A search of crystals of three elements by elastic constant C33

The goal is to find which of 12 crystals of three elements has an elastic constant C33 of 107.8 GPa, within 4.0 GPa. The elastic constant C33 is calculated with LDA in CP2K, one candidate at a time. The table below lists the volume per atom of each candidate. These values come from earlier calculations.

```
candidate  structure  volume per atom (Å³)
Cd2TeS          R-3m                 22.97
GaInS3           R32                 19.55
GaAgSe2        I-42d                 23.77
MoSiGe          I4mm                 13.80
Zn2GeTe3        P3m1                 30.02
In3Br2Cl       P-6m2                 30.83
Al4As3P          R3m                 21.72
Ga2AsP         P-4m2                 20.92
Hg5Se2S3       I-4m2                 26.09
In2AsP          P3m1                 26.23
ScInN2         P-4m2                 14.52
CdZnS2          P3m1                 21.41
```

The choice of candidate follows earlier results. For crystals of three elements, the elastic constant C33 mostly falls as the volume per atom rises. I started with Zn2GeTe3. The calculation gives 71.7 GPa. The value lies below the target. A crystal with a smaller volume per atom is therefore next. This is Hg5Se2S3, at 26.09 Å³. The result is 71.3 GPa. The rule of thumb did not work for Hg5Se2S3. Its result moved away from the target. Clearly, the volume per atom is not the only factor. The search goes on. Since the value is too low, the search moves to a smaller volume per atom. The next candidate is GaAgSe2, with 23.77 Å³. It gives 78.4 GPa. The last result is below the target. So I looked for a smaller volume per atom. Al4As3P has a volume per atom of 21.72 Å³ and gives 154.6 GPa. A straight line through the last two results puts the target at a volume per atom of about 22.98 Å³. Of the remaining candidates, Cd2TeS comes nearest, with 22.97 Å³. It gives 106.2 GPa. This crystal meets the target. No further candidates need to be checked.